The question is which of 13 single layers has an electron affinity of 4.5 eV, within 0.1 eV. We calculate the electron affinity for one candidate at a time, with HSE06 in VASP. The crystal structures had been relaxed with PBE before these calculations. The following table gives, for each candidate, the band gap as found in earlier calculations.

```
candidate     band gap (eV)
Bi4Sb2Te3Se6          1.322
GeAs                  2.087
SnPbI4                2.812
ZrHf2SeS5             1.787
MnBi2Se4              1.424
Mg2SnTeSe6            1.563
WSe2                  2.005
GeSe2                 1.540
SiS2                  4.611
TiSeS                 1.136
Bi4Se3S3              1.450
Ga2In2TeS3            1.951
AgPb4ClO4             3.849
```

Previous results for single layers suggest a rule we can use here: a larger band gap mostly comes with a smaller electron affinity. We pick candidates accordingly. We start with WSe2 and obtain an electron affinity of 3.5 eV. Since we are below the target, we move to a smaller band gap. TiSeS, at 1.136 eV, gives 5.5 eV. The last two results, on a straight line, point to a band gap of roughly 1.571 eV. Among those left, Mg2SnTeSe6 is closest (1.563 eV). Result: 4.4 eV. This value matches the target of 4.5 eV, so the crystal is the one sought, and we stop here.